The task is to find the biaxial strain in the (100) plane at which the density of TiTaV2C4 (P2/c) reaches 8.064 g/cm³, within 0.010 g/cm³. This is answered by calculations with PET-OMAD-S in UPET. The settings for which runs can be made are limited to -1.5, -0.75, 0, +0.75 and +1.5 %. Values between or beyond these cannot be calculated.

The search begins at 0 %, where the result is 8.203 g/cm³.

With the value too high, the choice of the next setting follows from physics: stretching a crystal usually lowers its density. The run at +1.5 % gives 8.066 g/cm³.

This lies within the tolerance of the target value, and no further runs are needed.